Among 17 crystals that contain antimony, we looked for an effective electron mass of 0.73 mₑ to within 0.03 mₑ, calculating one candidate at a time with r2SCAN in VASP.

The table below lists the band gap of each candidate, taken from earlier calculations.

```
candidate              band gap (eV)
GaSb3As4 (R3m)                  0.30
Al4SbP3 (Amm2)                  0.66
Al5GaSb2As4 (Pmm2)              1.32
LiIn3Sb2Te2 (P-4m2)             0.57
KSbF6 (Fm-3m)                   6.45
Ti2Sb2O7 (Fd-3m)                2.20
NbFeSb (half-Heusler)           0.75
Al4SbAsP2 (Pmm2)                0.82
Al3GaIn2Sb5As (Cm)              0.64
Sr3Sb4 (Fdd2)                   0.50
Al5GaSb2P4 (Cm)                 0.92
TlSbF8 (Amm2)                   1.86
In4SbP3 (P-43m)                 0.34
K6NbSbSe8 (R3)                  1.88
Al3Ga3Sb2As4 (Cm)               1.04
GaBSbAs (R3m)                   0.88
ScSbO3 (R-3)                    3.02
```

Earlier results had shown that, for crystals that contain antimony, the band gap and effective electron mass mostly rise together, a larger band gap going with a larger effective electron mass. This informed the choice. For Al5GaSb2P4, the first candidate, the result was 0.35 mₑ. This was too low, so a crystal with a larger band gap came next: ScSbO3, whose band gap is 3.02 eV. It gave 0.78 mₑ. A linear estimate gave about 2.78 eV for the band gap. The closest candidate left was Ti2Sb2O7, with 2.20 eV, and it came out at 0.74 mₑ. That matched the target of 0.73 mₑ, and no further crystals were checked.